### WMo3S8 (P-6m2): finding the biaxial strain in the (0001) plane that gives a chosen in-plane stress

At what biaxial strain in the (0001) plane does the in-plane stress of WMo3S8 (P-6m2) reach 3.0 GPa, within 0.6 GPa? Calculations with PBE+D3(BJ) in VASP 6.6.1 answer this question. The settings open to calculation are -2, -1, +1 and +2 %.

The first run, at -1 %, gives -3.0 GPa. At this stage the value is too low. Because more stretching needs more tensile stress, the search moves to +2 %. The result is 5.4 GPa. By a linear estimate, the target lies at about +1.1 %. The closest setting we can use is +1 %, which gives 2.8 GPa. The result falls within the tolerance around the target. The search is complete after three runs.